This memo describes a search for the pressure at which ZrHf2TiO8 (R3m) has a change in volume per atom of −0.82 %, with a tolerance of 0.10 %. The calculations use PBE in the unnamed code. Only the following settings can be evaluated: 2, 4, 6 and 8 GPa.

The starting point is 8 GPa. The result there is −3.06 %. The first run, at the extreme setting, fell short of the target. The search is thus confined to one side, and the next run, at 4 GPa, gives −1.59 %. A linear estimate from the last two runs places the target near 1.9 GPa. The run is therefore made at 2 GPa, the closest available setting, and gives −0.81 %. This is within the tolerance of the target, and the search ends.